The target here is a Fermi velocity of 3.690 ×10⁵ m/s for Co2RhRu (P3m1), accepted within 0.007 ×10⁵ m/s. Runs at different values of the biaxial strain in the (0001) plane are calculated with PBEsol in ABINIT 10.8.3 until one meets it. Calculations are possible at -1.5, -0.75, 0, +0.75 and +1.5 %. Settings in between these values are not covered.

A first run is made at 0 %. It gives 3.658 ×10⁵ m/s.

This is below the target, and a single run does not show which way to move, so a second run is made at +0.75 %. It gives 3.624 ×10⁵ m/s.

A straight line through the last two runs reaches the target at about -0.71 %. The nearest available setting is -0.75 %, which gives 3.693 ×10⁵ m/s.

This result is within the tolerance, so the search ends here.